# Finding a crystal with a target elastic constant C12 among crystals that contain gallium

We searched 9 crystals that contain gallium for one with an elastic constant C12 of 38.7 GPa, to within 3.0 GPa. Candidates were calculated one after the other with PBEsol in VASP.

The table below gives the formation energy for each candidate, as obtained in earlier calculations.

| candidate | formation energy (eV/atom) |
|---|---|
| GaIn3As3P (R3m) | −0.191 |
| SrGa2H2 (P-3m1) | −0.472 |
| Li3Ga (Fm-3m) | −0.212 |
| KGaO2 (R-3m) | −1.793 |
| TaGaRu2 (Heusler) | −0.561 |
| Al3GaSbAs3 (R3m) | −0.301 |
| La3GaN4 (Pm-3m) | −0.851 |
| Al2Ga3InP6 (R3) | −0.411 |
| GaInP2 (P-4m2) | −0.281 |

Earlier results for crystals that contain gallium show that those with a higher formation energy mostly have a lower elastic constant C12. We use this to guide the choice of candidates. The first candidate is KGaO2, whose elastic constant C12 comes out as 99.6 GPa. This is too high, so the next candidate should have a higher formation energy. We chose La3GaN4, with a formation energy of −0.851 eV/atom, which gives 111.5 GPa. The result for La3GaN4 moved away from the target, against the rule of thumb, so the formation energy is not all that matters here. The search continues nonetheless. Since the result is too high, we moved to a higher formation energy and calculated GaIn3As3P (−0.191 eV/atom), obtaining 39.5 GPa. This crystal therefore meets the requirement, and no further candidates need to be calculated.